# Picking one of the crystals that contain aluminium by its effective electron mass

We search 13 crystals that contain aluminium for one with an effective electron mass of 0.66 mₑ, give or take 0.02 mₑ, running PBE+D3(BJ) in Quantum ESPRESSO 7.5 for one candidate at a time. Below, the table gives each candidate with its minimum direct gap from earlier calculations.

```
candidate,minimum direct gap (eV)
Al2B2AsN3 (Pmm2),0.90
AlGaSeS (P3m1),1.65
AlGa2B3N6 (P-6),2.64
Al2AsPO8 (P222),3.67
LiAlSe2 (R-3m),2.00
Al2B2PN3 (Pmm2),1.15
AlIn2B3N6 (P-6),2.05
AlHO2 (Cmc2_1),5.45
Al6PN5 (P-6m2),1.46
AlB5P6 (Amm2),0.86
AlInS3 (Cm),1.89
MgAl2Se2S2 (R-3m),2.28
Al2SeS (P-6m2),2.35
```

Earlier results for crystals that contain aluminium show that those with a larger minimum direct gap mostly have a larger effective electron mass. This guides the choice of candidates. We start with LiAlSe2 and get 0.41 mₑ. The result lies below the target. Next is Al2AsPO8, whose minimum direct gap is larger (3.67 eV), and it yields 0.67 mₑ. This is the crystal we want, and the search ends.